**Minimum direct gap of Ba2SnO4 (I4/mmm) as a function of biaxial strain in the (001) plane**

For Ba2SnO4 (I4/mmm), the biaxial strain in the (001) plane is sought at which the minimum direct gap equals 5.47 eV, with a tolerance of 0.01 eV. The values are obtained from calculations with GLLB-SC in GPAW 26.7.0. The calculations rest on crystal structures obtained beforehand by relaxation with PBE. Only the settings -3.6, -2.4, -1.2 and 0 % are accessible to calculation.

At 0 %, the first run produces a value of 5.20 eV.

A result below the target at the outermost setting leaves only one direction open for the search. The calculation proceeds to -2.4 %, which gives 5.38 eV.

According to a linear estimate from the last two runs, the target lies at about -3.6 %. The calculation is carried out at -3.6 %, the nearest available setting, and produces 5.47 eV.

The target is thereby reached within the tolerance, and the search closes after three runs.